# Finding a crystal with a set mean nearest-neighbour distance among crystals of space group Pnnm

This part of the report searches 11 crystals of space group Pnnm for one with a mean nearest-neighbour distance of 2.5057 Å, within 0.0400 Å, and the mean nearest-neighbour distance of each candidate is calculated in turn with PET-OMat-S in UPET 0.3.1.

Each candidate is listed below together with its mean atomic mass, which was known in advance.

| candidate | mean atomic mass (u) |
|---|---|
| RhTe2 | 119.37 |
| WSb2 | 142.45 |
| Mg3B2O6 | 17.32 |
| RuSb2 | 114.86 |
| PtAs2 | 114.97 |
| P2TeO8 | 28.87 |
| RuAs2 | 83.64 |
| NiPb2 | 157.70 |
| CoSb2 | 100.82 |
| NiAs2 | 69.51 |
| RuP2 | 54.34 |

Among crystals of space group Pnnm, previous results suggest that when the mean atomic mass is higher, the mean nearest-neighbour distance is mostly larger too, so this relation was used to select candidates. I started with P2TeO8, and its mean nearest-neighbour distance comes out as 1.5857 Å. As this is too low, a crystal with a higher mean atomic mass was needed, so RhTe2 (mean atomic mass of 119.37 u) came next and gave 2.6788 Å. According to a straight line through the last two results, a mean atomic mass of about 105.04 u should meet the target. The closest of the remaining crystals is CoSb2, with 100.82 u, which gives 2.5538 Å. From a linear estimate based on the last two results, the target lies at a mean atomic mass of about 93.68 u. I therefore chose RuAs2, the nearest remaining candidate with 83.64 u, which gives 2.4670 Å. This meets the target of 2.5057 Å within the tolerance, so the search ends with this crystal after four runs.